Search over biaxial strain in the (001) plane for a given volume per atom of YSc2InN4 (P4mm)

The aim of this series of runs is to find the biaxial strain in the (001) plane at which the volume per atom of YSc2InN4 (P4mm) reaches 12.27 Å³, within 0.01 Å³. Each run is a PBEsol calculation in Quantum ESPRESSO. Because runs are possible only at -2.25, -1.5, -0.75 and 0 %, any setting outside this list lies beyond what the data set can address.

Starting at -2.25 %, the value obtained is 12.10 Å³. The result up to here was too low. Given that stretching a crystal usually gives it more volume, the appropriate next setting was -1.5 %, and it gave 12.18 Å³. From a straight line through the previous two points, the target should lie at about -0.66 %. The run at -0.75 %, the closest setting available, returns 12.27 Å³. That result lies close enough to the target of 12.27 Å³, and no further runs were needed.